At which biaxial strain in the (001) plane does the band gap of WO3 (ReO3 type) come to 1.086 eV, within 0.003 eV? This is answered with calculations in VASP, using G0W0@PBE. All structures had already been relaxed with PBEsol. This is a different method from the one used for the values. We can run calculations at the following settings only: -1, -0.5, 0, +0.5 and +1 %.

A first calculation at +1 % yields 0.983 eV.

The first run was made at a setting at one end of the range, and its value was too low, so only settings on one side remain. The next run therefore uses 0 %, which gives 1.077 eV.

The value moved toward the target without reaching it. The search continues in the same direction at -0.5 %. It yields 1.094 eV.

No available setting meets the target. The results for -0.5 % and 0 % lie on either side of 1.086 eV. Both miss the tolerance. The closest is -0.5 %, which gives 1.094 eV. Straight-line interpolation puts the target at about -0.26 %.

The table below lists all runs described above, in the order in which they were made.

```
strain (%),band gap (eV)
1,0.983
0,1.077
-0.5,1.094
```